Among 9 crystals that contain tin, one with a density of 8.12 g/cm³, within 0.20 g/cm³, is wanted. Calculations with PET-OMat-S in UPET treat one candidate at a time. The following table gives the known mean atomic mass of each candidate.

\begin{tabular}{lrr}
\hline
candidate & structure & mean atomic mass (u) \\
\hline
HfSnSe4 & Cmmm & 102 \\
CsSnI2Br & P4/mmm & 117 \\
PtSnS4 & P-4m2 & 74 \\
SnPb4Te5 & R-3m & 159 \\
SnBi & R-3m & 164 \\
ZnPt6Sn & P4/mmm & 169 \\
SiSn6O8 & P6\_3mc & 58 \\
InNiSn & Amm2 & 97 \\
In3CuAg3Sn & Pmm2 & 106 \\
\hline
\end{tabular}

The choice is guided by a trend seen in earlier results for crystals that contain tin. In these, the density is mostly higher where the mean atomic mass is higher.

1. Starting with SiSn6O8, we obtain 5.06 g/cm³.
2. The value lies below the target. A higher mean atomic mass is called for, and InNiSn, at 97 u, gives 8.11 g/cm³.

This meets the target of 8.12 g/cm³ within the tolerance. The crystal sought has been found after two runs.